For 8 crystals that contain phosphorus, the density is calculated successively with CHGNet 0.3.0+D3(BJ) in the chgnet package until one is found with a value of 3.4 g/cm³, within 0.1 g/cm³.

The table below gives the mean atomic mass, known in advance, for every candidate.

| candidate | mean atomic mass (u) |
|---|---|
| GaBPN (P-6m2) | 31 |
| Ca2ScPO6 (I4/m) | 25 |
| GaInAsP (Pm) | 73 |
| MgAgP (Pnma) | 54 |
| InP (wurtzite) | 73 |
| Ga4AsP3 (Amm2) | 56 |
| Al2GaAsP2 (Imm2) | 43 |
| GaInP2 (P3m1) | 62 |

Prior results for crystals that contain phosphorus suggest that the density is mostly higher where the mean atomic mass is higher, and the search makes use of this relation.

Starting with GaInAsP, the calculated density amounts to 5.1 g/cm³.

This result is too high, so a crystal with a lower mean atomic mass is taken next: GaBPN, whose mean atomic mass is 31 u. It gives 3.5 g/cm³.

With this value the search is complete, as this crystal meets the requirement.